The task is to tune the biaxial strain in the (010) plane for Mg7ZnO8 (P2/m) until its volume per atom is 9.68 Å³, give or take 0.05 Å³. Each run is a PBE calculation in Quantum ESPRESSO 7.5. The available settings are -3, -1.5, 0, +1.5 and +3 %. No other values can be run.

The search begins at +1.5 %, where the value is 9.92 Å³. The current result is too high. We know that stretching a crystal usually gives it more volume. So we move to 0 %. The result there is 9.69 Å³. Result: 0 %, with 9.69 Å³. That meets the target. Runs used: two runs.